Crystals of space group Cmmm: which one has the wanted volume per atom

The target is a volume per atom of 9.5 Å³, with a tolerance of 0.2 Å³. There are 11 crystals of space group Cmmm to choose from. Each volume per atom comes from a PBEsol calculation in the unnamed code.

The table below gives the known mean atomic mass of every candidate.

| candidate | mean atomic mass (u) |
|---|---|
| LuWO4 | 70.47 |
| Ta2O5 | 63.13 |
| NiCu9Pt2 | 85.06 |
| NbSi3O8 | 25.43 |
| Hf3NbO8 | 63.03 |
| ZrTi2C | 49.74 |
| ZrTi2O | 50.74 |
| ScWO4 | 48.80 |
| AlWO4 | 45.80 |
| AlGa4InN6 | 42.06 |
| Hf3TiO8 | 59.28 |

Candidates are chosen with one trend in mind. In earlier results for crystals of space group Cmmm, those with a higher mean atomic mass mostly show a larger volume per atom. The first candidate is AlWO4. Its volume per atom comes out as 9.9 Å³. The last result is too high. A lower mean atomic mass should help, so AlGa4InN6 (42.06 u) is calculated. It gives 9.8 Å³. The last two results, joined by a straight line, suggest a mean atomic mass of about 30.84 u. NbSi3O8 is nearest among those left, at 25.43 u. It gives 8.8 Å³. Result: none found. The mean atomic mass sought lies between 25.43 u and 42.06 u, judging by the search rule and the data gathered. Every candidate inside that window has already been tried. The best result belongs to AlGa4InN6, at 9.8 Å³.